# Finding the share of Hf replaced by Zr that gives ScHf4AlN2 (P-6m2) a chosen mean nearest-neighbour distance

The aim here is a mean nearest-neighbour distance of 2.4653 Å for ScHf4AlN2 (P-6m2), to within 0.0020 Å, by adjusting the share of Hf replaced by Zr. Each trial is a calculation with SevenNet-l3i5 in SevenNet. It helps to keep in mind that the calculations cover just 0, 25, 50, 75 and 100 %, and nothing beyond these settings.

The first run, at 0 %, gives 2.4463 Å. The first run already used a setting at one end of the available range, and its result came out too low. That leaves only settings on one side to try, so the next run uses 25 %. It gives 2.4498 Å. That was a move in the right direction, though it fell short. Going further, to 50 %, gives 2.4523 Å. The last step went the right way but not far enough, so the next run is at 75 %, further on. It gives 2.4644 Å. That result lies within the tolerance, and the search ends here, after four runs.